Question: which of 9 crystals that contain indium has a band gap of 0.78 eV, within 0.06 eV? The band gap is calculated for one candidate at a time with LAK in VASP 6.6.1.

Known volume per atom per candidate, taken from previous calculations:

```
candidate	volume per atom (Å³)
GaIn3As2P2 (Pmm2)	26.74
InAlN2 (P-6m2)	12.90
YAl2Ga2InN6 (C2)	12.98
In2AsP (Cm)	28.32
Al2GaInO6 (R3)	9.97
AlIn3N4 (P-43m)	14.55
SrAl2In2 (Imm2)	26.24
In2BP3 (I-4m2)	21.14
AlInP2 (Pmn2_1)	23.53
```

Earlier results for crystals that contain indium show that a larger volume per atom mostly goes with a smaller band gap. This guides the choice of the next candidate.

Starting with Al2GaInO6, the band gap comes out as 4.07 eV. A larger volume per atom should lower the result. Candidate In2AsP (28.32 Å³) gives 0.78 eV. That matches the target within tolerance. The search ends with this crystal.